Screening of sheets that contain selenium by electron affinity

This section looks for an electron affinity of 4.877 eV, to within 0.050 eV, among 11 sheets that contain selenium. The electron affinity of each candidate is computed separately with LDA in VASP 6.6.1. The structures used here had been relaxed with r2SCAN+D3(BJ) in a previous step. The following table gives each candidate with its band gap, taken from earlier calculations.

| candidate | form | band gap (eV) |
|---|---|---|
| In4Se3S | 2 layers | 1.031 |
| GaSe | 3 layers | 1.189 |
| Zr3Se2S4 | single layer | 0.835 |
| ZrHf3Se3S5 | 2 layers | 0.551 |
| As2Se3 | single layer | 0.622 |
| Sn2SeS3 | single layer | 0.864 |
| In2SeS | 3 layers | 1.478 |
| In2TeSe | 2 layers | 0.966 |
| AgBiP2Se6 | 4 layers | 1.195 |
| GaIn2Se3 | single layer | 1.556 |
| MoSeS | single layer | 1.584 |

Earlier results for sheets that contain selenium show that those with a larger band gap mostly have a smaller electron affinity. This trend guides the choice of candidates. The search begins with MoSeS. Its electron affinity is 4.269 eV. The value is too low, so we turn to GaSe, whose band gap is smaller at 1.189 eV. Its result is 4.328 eV. Being below the target, this calls for a smaller band gap. Zr3Se2S4, at 0.835 eV, gives 5.479 eV. Joining the last two results by a straight line gives about 1.020 eV as the band gap for the target. In4Se3S, with 1.031 eV, is nearest among those left and gives 4.884 eV. With a result inside the tolerance, this is the crystal sought, found after four runs.